Finding the thickness of a film with (10-10) faces at which WMo2 (CdI2 type) reaches a chosen density of states near the Fermi level

For WMo2 (CdI2 type), the question is what thickness of a film with (10-10) faces gives a density of states near the Fermi level of 0.58 states/eV per atom, within 0.02 states/eV per atom. Runs at different settings were calculated in VASP 6.6.1 with r2SCAN. The crystal structures used here had been relaxed beforehand with a different method, PBEsol. Calculations can only be carried out at the following settings: 3.8, 7.7, 11.5 and 15.4 Å.

The search starts at 7.7 Å, where the result is 0.78 states/eV per atom. Because the result is too high and the direction is not yet known, a second run is made at 11.5 Å. This gives 0.63 states/eV per atom.

The direction was right, but the step was not large enough, so 15.4 Å is tried next and gives 0.58 states/eV per atom. Since this lies within the tolerance, no further runs are needed.